PET-OMAD-S calculations in UPET are used to find, among 11 crystals that contain antimony, one with an estimated Vickers hardness of 3.06 GPa. A result within 0.10 GPa counts as a match. Candidates are calculated one by one. The table lists the bulk modulus of each candidate, taken from earlier calculations.

```
candidate      structure  bulk modulus (GPa)
Ga2BSbAs2           P3m1                  74
Al3SbAs2              Cm                  60
InB3Sb4             Pmm2                  80
AlInSbAs            P3m1                  52
Al2GaIn2Sb5           Cm                  46
AlGa3InSb5           R3m                  47
GaIn4Sb5             R3m                  42
AlGa3Sb4             R3m                  48
Al2SbAs             P3m1                  57
AlIn2Sb3            P3m1                  46
Al2GaIn2Sb4As         C2                  49
```

For crystals that contain antimony, the bulk modulus and the estimated Vickers hardness mostly rise together. Earlier results show this. The choice of the next candidate follows it. The search starts with AlGa3Sb4. The result is 4.08 GPa. The result is above the target. The next candidate should have a lower bulk modulus. GaIn4Sb5, at 42 GPa, gives 3.13 GPa. The search ends with this crystal, after two runs. Its result is within the tolerance.